Goal: the biaxial strain in the (0001) plane at which Si6SnPb (R3m) has a volume per atom of 23.700 Å³, within 0.030 Å³. Calculations with PBE in Quantum ESPRESSO 7.5. Choice of setting is restricted to -1.5, -1, -0.5 and 0 %.

First run at 0 %: 24.261 Å³. Because stretching a crystal usually gives it more volume and the current value is too high, −1 % is tried next. It gives 23.896 Å³. A straight line through the last two runs reaches the target near −1.54 %. The nearest available setting is −1.5 %, which gives 23.717 Å³. This is within tolerance, and the search ends after three runs.